# Minimum direct gap among crystals with the wurtzite structure

Among 9 crystals with the wurtzite structure, find one with a minimum direct gap of 1.3 eV to within 0.1 eV. Each candidate needs its own WC calculation in GPAW 26.7.0. The calculations used structures already relaxed with a different method, PBEsol.

The table below gives the known mean atomic mass of each candidate.

| candidate | mean atomic mass (u) |
|---|---|
| AlSb | 74 |
| AlP | 29 |
| BeO | 13 |
| ZnSe | 72 |
| AlAs | 51 |
| CdS | 72 |
| AlN | 20 |
| CdTe | 120 |
| BP | 21 |

Earlier results for crystals with the wurtzite structure show a pattern. Those with a higher mean atomic mass mostly have a smaller minimum direct gap. This guides our choice.

We begin with AlN. It gives 4.1 eV. This is above the target. Next comes ZnSe, whose mean atomic mass is higher: 72 u. It gives 1.3 eV. This is the crystal we were looking for.